## Tuning the maximum zone-centre phonon frequency without LO shift of KTaO3 (cubic perovskite) through the shear strain between [001] and [110]

The maximum zone-centre phonon frequency without LO shift of KTaO3 (cubic perovskite) should come to 556.04 cm⁻¹, within 1.00 cm⁻¹. The question is which shear strain between [001] and [110] achieves this, and PBEsol calculations in VASP settle it. The calculations could be run only at 0, +1.8, +3.6 and +5.4 %.

We start at +3.6 %. The result is 548.54 cm⁻¹. This falls short of the target. With only one run, the right direction is unknown. A second run at +1.8 % gives 540.58 cm⁻¹. By a linear estimate, the target lies near +5.3 %. The next run uses the closest setting, +5.4 %. It returns 556.26 cm⁻¹. It lies within the tolerance of the target. No further run is needed.